# Target mean nearest-neighbour distance of TiH (P4_2/mmc): determination of the required biaxial strain in the (001) plane

At which biaxial strain in the (001) plane does the mean nearest-neighbour distance of TiH (P4_2/mmc) come to 1.8371 Å, within 0.0010 Å? This is answered by PBEsol calculations carried out in VASP 6.6.1. Calculations can be carried out only at -2.4, -1.2, 0, +1.2 and +2.4 %.

The calculation at 0 % yields 1.8495 Å. It is known that stretching a crystal usually moves its atoms apart. With the current value too high, -2.4 % was therefore chosen next, and 1.8373 Å was obtained. This is within the tolerance, and the search ends.